### The strain along [100] under uniaxial stress that gives TiTaCo6 (P4/mmm) a chosen density

The target is a density of 10.793 g/cm³ for TiTaCo6 (P4/mmm), within 0.007 g/cm³. The setting to vary is strain along [100] under uniaxial stress. Each run uses PBEsol in VASP 6.6.1. The settings at which a calculation may be performed are restricted to -2, -1, 0, +1 and +2 %.

At +2 %, the first run yields 10.689 g/cm³. So far the result was too low. It is known that stretching a crystal usually lowers its density. That pointed to 0 % as the next setting. The run gave 10.758 g/cm³. A linear estimate puts the target near -1.0 %. The nearest setting available is -1 %. There the result is 10.790 g/cm³. The value is close enough to the target. No further runs are needed.

The table below lists every run. The runs appear in the order in which they were made.

```
strain (%),density (g/cm³)
2,10.689
0,10.758
-1,10.790
```